Goal: a density of states near the Fermi level of 0.66 states/eV per atom, within 0.03 states/eV per atom, among 10 crystals of space group P4/mmm. The density of states near the Fermi level comes from PBEsol calculations in Quantum ESPRESSO, one candidate at a time. For all candidates the mean atomic mass is known in advance:

| candidate | mean atomic mass (u) |
|---|---|
| NbAlC2 | 36.0 |
| Sr2NbSnO6 | 48.3 |
| Cd6PtRuC2 | 99.5 |
| TiTaAl5W | 68.4 |
| ZnNiAg2 | 85.0 |
| TaCo6Mo | 78.8 |
| Mg2AgH3O | 25.1 |
| Fe3Pd4Pt | 98.5 |
| Ti2CuRh | 65.5 |
| Mn2ZnAl | 50.6 |

Among crystals of space group P4/mmm, the mean atomic mass and the density of states near the Fermi level have mostly risen together in earlier results: where the mean atomic mass is higher, the density of states near the Fermi level is usually higher. The search uses this as a guide. I start with ZnNiAg2, which gives 0.29 states/eV per atom. Since the value is too low, a higher mean atomic mass is needed. Cd6PtRuC2 has 99.5 u and gives 0.65 states/eV per atom. This is the crystal that was looked for, so the search ends here.